## Tuning the volume per atom of TiAl2PbO6 (P4/mmm) by pressure

Goal: find the pressure at which the volume per atom of TiAl2PbO6 (P4/mmm) equals 10.148 Å³ to within 0.020 Å³. Method: PBE calculations in VASP. Runs can be done at 0, 2.5, 5 and 10 GPa, and at no other setting.

Run 1 is at 0 GPa and gives 10.271 Å³. At this point the result is too high. It is known that pressure lowers the volume per atom. Applying this, the next setting is 2.5 GPa, and the run gives 10.136 Å³. The value is close enough to the target of 10.148 Å³, so no further run is needed.